This search covers 11 crystals of space group P3m1 that contain carbon. We seek an elastic constant C11 of 92 GPa within 10 GPa. Each candidate is calculated in turn with PET-OMat-S in UPET.

Earlier calculations give the formation energy of each candidate:

| candidate | formation energy (eV/atom) |
|---|---|
| Si2Ge3C | 0.3361 |
| TaRuCN | -0.0864 |
| Si4GeSnC4 | 0.2772 |
| TiSi3C4 | -0.1679 |
| TiSi4C5 | -0.1782 |
| Ge4SnC | 0.5192 |
| SiGe2Sn3C2 | 0.5018 |
| TaNb2CN2 | -0.8913 |
| Ti2MoCN2 | -1.0834 |
| Cr4MoAs4C | 0.0117 |
| Ge2SnPb3C2 | 0.9117 |

The choice follows a trend from earlier results for crystals of space group P3m1 that contain carbon: where the formation energy is higher, the elastic constant C11 is mostly lower. The search begins with TiSi3C4, which gives 393 GPa. Since the value is too high, we try Ge2SnPb3C2. Its formation energy of 0.9117 eV/atom is higher. The result is 75 GPa. Below the target, the search moves to a lower formation energy and takes Ge4SnC (0.5192 eV/atom). This gives 86 GPa. It meets the target within the tolerance. The search ends after three runs.